Using PBE in the unnamed plane-wave code, the maximum atomic spin moment is calculated for one candidate after another, in order to find which of 10 films that contain iron reaches 1.856 μB within 0.030 μB. Earlier calculations provide the density of states near the Fermi level for every candidate, as shown below.

```
candidate        crystal structure                     film  DOS within 0.2 eV of the Fermi level (states/eV per atom)
Fe3Co2Pt(100)                 P2/m                   12.6 Å                                                        0.7
FeCo2Pt3(11-20)                  –   8 Å, Fe at the surface                                                        1.1
Fe2Co5(100)                      –   8 Å, Fe at the surface                                                        1.2
FeCoB2(010)                 P2_1/m                    7.5 Å                                                        0.6
FePd(10-10)                   R-3m                    4.7 Å                                                        0.8
Al2Fe3Ni5(101)                   –  10 Å, Al at the surface                                                        0.7
NbFe6Ge6(10-11)             P6/mmm                    7.7 Å                                                        1.0
MnFeGe2(001)                  P2_1                    9.4 Å                                                        0.7
FeCoPd2(110)                  Pmmm                    8.8 Å                                                        0.9
FePt(10-10)                   R-3m                    5.5 Å                                                        1.0
```

The choice is guided by earlier results for films that contain iron: where the density of states near the Fermi level is higher, the maximum atomic spin moment is mostly larger as well.

The first candidate is FePt(10-10), whose maximum atomic spin moment comes out as 3.086 μB. The result lies above the target. The next choice is therefore FeCoB2(010), whose density of states near the Fermi level of 0.6 states/eV per atom is lower. Its result is 1.851 μB. This lies within the tolerance, and the crystal is accordingly the one sought.